This search looks for a crystal with a minimum direct gap of 0.744 eV, within 0.100 eV, among 10 crystals of three elements. Each candidate in turn gets a PBE+D3(BJ) calculation in VASP. The crystal structures come from a prior relaxation with LDA.

We already know the mean atomic mass of each candidate. The values follow.

| candidate | mean atomic mass (u) |
|---|---|
| K5SeCl3 (P-62m) | 42.3 |
| GaAlAs2 (P-4m2) | 61.6 |
| Si2GeN4 (P2_1/m) | 26.4 |
| GaAlP2 (P3m1) | 39.7 |
| KNO3 (Pnma) | 20.2 |
| Cs5SeCl3 (P-62m) | 94.4 |
| MgSiO3 (R-3) | 20.1 |
| Rb5SeCl3 (P-62m) | 68.1 |
| Zn3SnO4 (C2/m) | 47.4 |
| MgZn3O4 (C2/m) | 35.6 |

For crystals of three elements, earlier results indicate that the mean atomic mass and the minimum direct gap mostly move in opposite directions. The search therefore picks candidates by their mean atomic mass.

We start with GaAlP2, which gives 1.782 eV. To bring the result down toward the target, we choose a higher mean atomic mass: Zn3SnO4 with 47.4 u, giving 1.368 eV. From a straight line through the two latest points, the target lies at a mean atomic mass of about 59.0 u. Among the rest, GaAlAs2 with 61.6 u is closest. It returns 1.245 eV. The result lies above the target. We move to a higher mean atomic mass and take Rb5SeCl3 (68.1 u), which yields 0.736 eV. That identifies the crystal in question, which ends the search after four runs.